The question is at which share of Ru replaced by Ni the mean nearest-neighbour distance of GaRu (CsCl type) reaches 2.4986 Å, within 0.0030 Å. I answer it with PET-OMAD-S calculations in UPET. Keep in mind that the setup allows 0, 33.3, 66.7 and 100 % and nothing else.

At 0 %, the first run comes out at 2.5877 Å. The first run was made at an extreme of the available settings, and the value obtained was too high. Only the settings on one side therefore remain, and 66.7 % is taken next. It gives 2.4986 Å. This meets the target 2.4986 Å within the tolerance, so no further runs are needed.